Candidates are calculated one after another until one has a formation energy of -0.7220 eV/atom, within 0.0600 eV/atom. The pool holds 11 crystals of space group F-43m. The method is r2SCAN in the unnamed code.

The mean atomic mass of each candidate is already known. The table lists it.

| candidate | mean atomic mass (u) |
|---|---|
| TaNbW2 | 160.38 |
| AlCuWMo | 92.58 |
| LiIn5Se8 | 86.63 |
| BaLaAgTeO6 | 60.77 |
| TiAlCuIr | 82.65 |
| InCu4Sn | 81.29 |
| SiGe6O8 | 39.46 |
| Cu4AuSn | 94.98 |
| AlAgRhRu | 84.71 |
| Ta4AlTe4Se4 | 121.31 |
| HgSO4 | 49.44 |

For crystals of space group F-43m, the mean atomic mass and the formation energy tend to rise together. A higher mean atomic mass usually means a higher formation energy. The search uses this pattern. The first candidate is TaNbW2. Its formation energy comes out as -0.0630 eV/atom. This is above the target. The next candidate should have a lower mean atomic mass. The choice is Ta4AlTe4Se4 (121.31 u), which gives -0.7066 eV/atom. The crystal matches the target within the tolerance. No further candidates are needed.